### Screening sheets that contain selenium by electron affinity

The question was which of 12 sheets that contain selenium reaches an electron affinity of 4.272 eV within 0.070 eV, and we answered it by calculating one candidate at a time with LDA in PySCF. All structures were relaxed with r2SCAN+D3(BJ) before these calculations. Earlier calculations provide the band gap for the candidates, as summarised in the table.

| candidate | form | band gap (eV) |
|---|---|---|
| In2TeSe | 2 layers | 0.7 |
| WSeS | 4 layers | 0.9 |
| BiSbSe3 | 2 layers | 0.4 |
| WTeSe | 2 layers | 0.8 |
| W2SeS3 | single layer | 1.8 |
| WMoSe4 | single layer | 1.5 |
| AgSbP2Se6 | 2 layers | 1.1 |
| WMoSe3S | 2 layers | 1.1 |
| Bi2TeSe2 | single layer | 1.0 |
| BiSb3Te3Se3 | single layer | 0.5 |
| GaSe | parallel, Se over Ga | 1.4 |
| ZrPtSn2Se8 | 2 layers | 0.3 |

The choice is guided by earlier results for sheets that contain selenium, in which a larger band gap mostly came with a smaller electron affinity.

1. For AgSbP2Se6, the first candidate, the electron affinity is 4.537 eV.
2. This is too high, so we turned to a crystal with a larger band gap: GaSe, whose band gap is 1.4 eV, gives 4.292 eV.

The result falls within the tolerance, so this is the crystal the search was looking for.